At which pressure does the band gap of GaN (wurtzite) come to 2.24 eV, within 0.02 eV? Calculations with LDA in CP2K answer this. Only the settings 0, 4, 8 and 16 GPa are available for this search.

A first run at 0 GPa returns 1.97 eV. The first result, from a setting at the end of the range, lies below the target. The remaining settings all lie on one side, and the search picks 4 GPa from them. This run returns 2.10 eV.

The last two runs, joined by a straight line, point to about 8.3 GPa. The search takes 8 GPa, the nearest available, and obtains 2.23 eV. This lies within the tolerance, so the search stops here.